Using rigid-ion Morse in LAMMPS, runs at several settings of the pressure are made until the lattice parameter a of Zr2TiO6 (Immm) lies within 0.002 Å of 3.557 Å. The available settings are limited to 0, 2.5, 5, 7.5 and 10 GPa.

The first run, at 0 GPa, gives 3.579 Å. Given that pressure usually shortens the lattice parameters and that the present value is too high, the next run uses 5 GPa. Its result is 3.558 Å. The result lies within the tolerance, so the search stops here.